The aim was to find the biaxial strain in the (001) plane at which the band gap of Cd3Br4F2 (I4/mmm) reached 1.694 eV, within 0.007 eV. Calculations with PBEsol in the unnamed plane-wave code were used. Runs were possible only at 0, +0.8, +1.6 and +2.4 %.

At 0 %, the first run gave 1.744 eV.

The search opened at an extreme setting. The value there exceeded the target, so the next run moved inward to +1.6 %, which yielded 1.651 eV.

A straight line through the last two runs reached the target at about +0.86 %. The nearest available setting, +0.8 %, gave 1.698 eV.

This was within the tolerance, and the search for 1.694 eV ended after three runs.